Finding the strain along [0001] under uniaxial stress that gives PbTiO3 (R3m) the wanted band gap

Which strain along [0001] under uniaxial stress gives PbTiO3 (R3m) a band gap of 2.51 eV, within 0.01 eV? Calculations with PBE in Quantum ESPRESSO will tell us. Here the choice is fixed in advance: a run is possible at -2, -1, 0, +1 and +2 % and at no other setting.

Starting with 0 %, the result is 2.46 eV. This falls short of the target. One result alone doesn't tell us which way to go, so a second run at +2 % follows and gives 2.55 eV.

A straight line through the last two runs hits the target at about +1.1 %. The nearest available setting is +1 %, and there we get 2.51 eV. Here the result is inside the tolerance, and the search is done after three runs.